### Selecting among crystals that contain germanium a crystal with a prescribed minimum direct gap

Using LAK in VASP 6.6.1, the minimum direct gap is calculated for one candidate after another, in order to find which of 12 crystals that contain germanium reaches 3.5 eV within 0.2 eV. Prior to the calculations, each crystal structure had been relaxed with r2SCAN.

For each candidate, the already known mean atomic mass is listed below.

```
candidate	mean atomic mass (u)
Si4Ge5Sn (Cm)	59.4
Sc2GeTe4 (I-4m2)	96.1
Mg2SiGeO6 (R3)	24.5
Ge2SnO6 (C2/c)	40.0
ZrSiGe2O8 (Cmmm)	32.7
Si7Ge9 (P3m1)	53.1
TiGeO4 (Cmmm)	30.7
GeO2 (P4_12_12)	34.9
SiGe3O8 (P2/m)	31.2
Si6GeSn (Amm2)	45.0
Y2Ge2O7 (Fd-3m)	39.6
Ge2Sb2S5 (Cm)	61.0
```

The choice is guided by earlier results for crystals that contain germanium: where the mean atomic mass is higher, the minimum direct gap mostly takes a smaller value.

The search begins with Si6GeSn. Its minimum direct gap is calculated to be 0.9 eV.

The result lies below the target. The next choice is therefore Mg2SiGeO6, whose mean atomic mass of 24.5 u is lower. Its result is 6.1 eV.

The last two results, joined by a straight line, point to a mean atomic mass of about 34.8 u. The nearest candidate left is GeO2 (34.9 u), which gives 4.2 eV.

The last two results suggest, by a linear estimate, a mean atomic mass of about 38.7 u. Y2Ge2O7 is closest among those left, at 39.6 u. It yields 4.6 eV.

The value for Y2Ge2O7 departs from the target, contrary to expectation from the mean atomic mass. Other factors evidently play a part. The search proceeds. As the value exceeds the target, the next candidate should have a higher mean atomic mass. This is Ge2SnO6, at 40.0 u, which gives 3.4 eV.

The result matches the target of 3.5 eV within the tolerance, so this crystal is the one looked for, found after five runs.